## Crystals that contain scandium: search by minimum direct gap

We search 13 crystals that contain scandium for a minimum direct gap of 1.28 eV within 0.07 eV, running PBEsol in VASP for one candidate after another.

Earlier calculations give the following values of mean nearest-neighbour distance for the candidates.

```
candidate	structure	mean nearest-neighbour distance (Å)
ScAl2B5N8	Cm	1.6538
KScPb2S6	Amm2	2.4382
Sc2O3	P6/mmm	2.1119
Y2ScGaN4	P2/m	2.2484
ScFeO3	R32	1.9790
Y4Sc2GaInN8	Cm	2.2673
Sc3Si2N3O4	I-4m2	1.9111
Sc3BiN4	C2/m	2.2226
ScSbSe3	R3m	2.6684
Sc2AlGaS6	R3	2.4054
ScAgO2	P3m1	2.0083
YSc2Ga3N6	Pm	2.1191
Sc3In5N8	P-4	2.1130
```

In earlier results for crystals that contain scandium, the minimum direct gap is mostly smaller where the mean nearest-neighbour distance is larger. The search relies on this within these crystals. Starting with KScPb2S6, we obtain a minimum direct gap of 0.51 eV. Below the target, so the search turns to a smaller mean nearest-neighbour distance. Sc3In5N8, at 2.1130 Å, yields 1.46 eV. A linear estimate from the last two results points to a mean nearest-neighbour distance near 2.1746 Å. The closest remaining candidate is Sc3BiN4, at 2.2226 Å, with a result of 1.29 eV. It is the crystal that was looked for, found after three runs.